Target volume per atom of Ti4V3N7 (C2/m) and the corresponding strain along [100] under uniaxial stress

A volume per atom of 9.22 Å³, within 0.01 Å³, was sought for Ti4V3N7 (C2/m) by varying the strain along [100] under uniaxial stress. All runs were performed with r2SCAN in VASP. Only the values -1, 0, +1 and +2 % can be sampled in the calculations.

The first run, at 0 %, gave 9.18 Å³.

The result up to this point was too low. This, together with the fact that stretching a crystal usually gives it more volume, led to +2 % being calculated next, and 9.26 Å³ was obtained.

A straight line through the last two runs reaches the target at about +1.0 %. The nearest available setting, +1 %, gave 9.22 Å³.

This lies within the tolerance, and the search was ended after three runs.